**Matching a wanted band gap within a set of crystals that contain bromine**

We want to find, among 11 crystals that contain bromine, a crystal whose band gap is 0.630 eV, allowing 0.060 eV. The band gap is calculated for one candidate after another with PBE+D3(BJ) in VASP.

The table below gives the formation energy of the candidates, as found in earlier calculations.

| candidate | structure | formation energy (eV/atom) |
|---|---|---|
| OsI2Br2 | Cmmm | -0.3014 |
| Bi7Br3 | C2/m | -0.1875 |
| Hf2Ti2Br3N4Cl | Pm | -1.6982 |
| ZnCdBrN | R3m | -0.0861 |
| NbAlBr2N2 | Pm | -0.9301 |
| TiPbBr6 | R3 | -1.2820 |
| ZrPbPBr | Pmn2_1 | -0.7713 |
| Sb4AsTe4Br | Cm | -0.1344 |
| HfTiAs2Br2 | Pm | -0.8783 |
| MgZnI2Br2 | Pmm2 | -1.1835 |
| Sr2CoBr2O2 | I4/mmm | -2.0901 |

For crystals that contain bromine, earlier results suggest that where the formation energy is higher, the band gap is mostly smaller. That points us toward the next candidate.

Our first choice is TiPbBr6. The result is 1.425 eV. Too high. The next candidate, ZrPbPBr, has a higher formation energy of -0.7713 eV/atom and gives 0.000 eV. A straight line through the last two results puts the target at a formation energy of about -0.9971 eV/atom. Of the remaining candidates, NbAlBr2N2 comes nearest (-0.9301 eV/atom), and it gives 1.036 eV. The straight line through the two most recent results meets the target at a formation energy near -0.8679 eV/atom. So HfTiAs2Br2 is next, at -0.8783 eV/atom, and it gives 0.936 eV. Here the search comes to an end, and without a result. What the computations and the guiding rule tell us is that the formation energy of the wanted crystal lies between -0.8783 eV/atom and -0.7713 eV/atom. None of the candidates still untried sits in that range. For reference, the closest we got was 0.936 eV, for HfTiAs2Br2, across four runs in total.